At what pressure does the change in volume per atom of ZrPbN2 (P3m1) reach -8.709 %, to within 0.300 %? This is answered with a series of r2SCAN+rVV10 calculations in the unnamed plane-wave code. Runs are possible at 1.5, 3, 4.5 and 6 GPa and at no other setting.

The first run, at 1.5 GPa, gives -3.932 %. The first run used a setting at the end of the available range, and its result was too high. Only settings on one side therefore remain, and the next to try is 3 GPa, which gives -6.534 %. The last two runs, joined by a straight line, point to about 4.3 GPa. Running at the nearest available setting, 4.5 GPa, gives -8.573 %. The result is close enough to -8.709 %, and the search stops here after three runs.